For WMoO6 (P4mm), which biaxial strain in the (001) plane gives a density of 5.428 g/cm³, within 0.006 g/cm³? Each run is a PBE calculation in VASP. Only the following settings are available: -1, 0, +1 and +2 %.

Start at +1 %. Result: 5.356 g/cm³.

Because stretching a crystal usually lowers its density and the current value is too low, the next setting to try is −1 %. This yields 5.429 g/cm³.

That meets the tolerance, and the search stops after two runs.